Consider 13 crystals of space group R-3m. Using PBEsol in Quantum ESPRESSO 7.5, we calculate the formation energy candidate by candidate until one reaches -1.785 eV/atom within 0.100 eV/atom.

Before any calculation, the mean atomic mass of all candidates is known. It is listed below.

```
candidate   mean atomic mass (u)
Sn2CO                      66.36
Mg6ZnO7                    23.09
Bi3Sb2Te5                 150.85
GaHO2                      25.68
Y2Sc2InN5                  45.26
Ni3Ag2SbO8                 45.83
NbAuP2                     87.96
ScAgO2                     46.21
Sc4Al3N7                   25.63
CoNiSi4                    38.33
Ag4AsF                     87.57
TiSi3O8                    21.68
Ti4MoN5                    35.75
```

For crystals of space group R-3m, earlier results indicate that mean atomic mass and formation energy mostly rise together: those with a higher mean atomic mass tend to have a higher formation energy. We let this steer the search.

For GaHO2, our first candidate, the result is -0.802 eV/atom.

Since the result is too high, we choose TiSi3O8, whose mean atomic mass of 21.68 u is lower. The calculation gives -2.888 eV/atom.

That falls short, so we pick a candidate with a higher mean atomic mass, namely Sc4Al3N7 (25.63 u), which yields -1.720 eV/atom.

We have therefore found the crystal we were looking for, after three runs in total.